Among crystals that contain phosphorus, a crystal with the right shear modulus

Calculations with HISS in the unnamed code, one candidate at a time, are used to find which of 8 crystals that contain phosphorus has a shear modulus of 32.0 GPa, allowing 4.0 GPa. The table below gathers the volume per atom of each candidate, taken from earlier calculations.

| candidate | volume per atom (Å³) |
|---|---|
| Na3P (ReO3 type) | 41.137 |
| Al3BAs2P2 (Fmm2) | 18.893 |
| Zn3In3AsP2Te3 (Cm) | 27.218 |
| AlB3As2P2 (Fmm2) | 14.472 |
| Ag3P (ReO3 type) | 27.748 |
| Zn3In3As2PTe3 (Cm) | 27.715 |
| B4AsP3 (Cm) | 11.926 |
| Sr2NiCuP2 (P-6m2) | 20.176 |

For crystals that contain phosphorus, previous calculations show that those with a larger volume per atom usually have a lower shear modulus, and the search makes use of this trend.

The calculation begins with Na3P and returns 7.1 GPa. The value lies below the target. A smaller volume per atom is needed, and Zn3In3As2PTe3, with 27.715 Å³, gives 30.4 GPa. This result is close enough to the target of 32.0 GPa, which makes this crystal the one sought.